Calculations with rigid-ion Morse in LAMMPS 22 Jul 2025 were used to find the strain along [010] under uniaxial stress at which the uniaxial stress of GeSnO4 (Cmmm) is −7.37 GPa, within 0.70 GPa. There are no runs outside -1.5, -0.75, +0.75 and +1.5 %, so intermediate settings cannot be checked.

At +1.5 % the result is 6.52 GPa. Current result: too high. More stretching needs more tensile stress, so the correction points one way, and −0.75 % is the next run. It gives −3.59 GPa. A straight line through the last two runs hits the target at about −1.59 %. The nearest available setting is −1.5 %, which gives −7.41 GPa. This meets the target within the tolerance. Total: three runs.